Pressure and the volume per atom of ZrAl2PbO6 (P4/mmm): locating a target value

The task is to find the pressure at which ZrAl2PbO6 (P4/mmm) has a volume per atom of 10.27 Å³. A deviation of 0.04 Å³ is allowed. Each run is a calculation with PBE, done in VASP. The allowed settings are 0, 4, 8, 12 and 16 GPa. We cannot run a calculation at any other setting.

At 0 GPa, the first calculation gives 10.46 Å³.
The value so far is too high. We know that pressure lowers the volume per atom. So the next setting is 4 GPa, on the side this points to. It gives 10.25 Å³.
This meets the target of 10.27 Å³ within the tolerance. The search took two runs.